I looked for the shear strain between [0001] and [1-100] that brings the mean nearest-neighbour distance of GeTe (R3m) to 2.8387 Å, within 0.0003 Å, using SCAN in VASP 6.6.1 and trying one setting after another. The settings open to us are 0, +0.75, +1.5 and +2.25 %, and no other values can be run.

To begin with I tried 0 %, which gave 2.8409 Å.
Because the run at the end of the range already gave too high a value, the remaining candidates all lay on one side of it. Of those, +1.5 % was next, and it gave 2.8382 Å.
Because the target falls between the values at 0 % and +1.5 %, the obvious next setting was +0.75 %, which gave 2.8395 Å.
No setting reached the target in the end. +0.75 % and +1.5 % are neighbours among the available settings, and 2.8387 Å lies between their results, yet neither result falls within the tolerance. The closer of the two is +1.5 %, with 2.8382 Å, and a straight line between them reaches the target at about +1.21 %.